Finding the share of Ga replaced by In at which Ga2TeS2 (I4_1md) reaches a target maximum zone-centre vibration frequency

The task is to bring the maximum zone-centre vibration frequency of Ga2TeS2 (I4_1md) to 362.21 cm⁻¹, within 2.00 cm⁻¹, by changing the share of Ga replaced by In. Each run is a PBEsol calculation in the unnamed plane-wave code. The choice is limited to 0, 25, 50, 75 and 100 %. A run at a setting in between is not possible.

At 75 %, the first run gives 351.91 cm⁻¹. This lies below the target. A second run at 100 % shows the direction. It gives 335.28 cm⁻¹.

A linear estimate puts the target at about 60 %. We choose the nearest setting, 50 %. The run gives 361.09 cm⁻¹. The value matches 362.21 cm⁻¹ within the tolerance, and no further run is needed.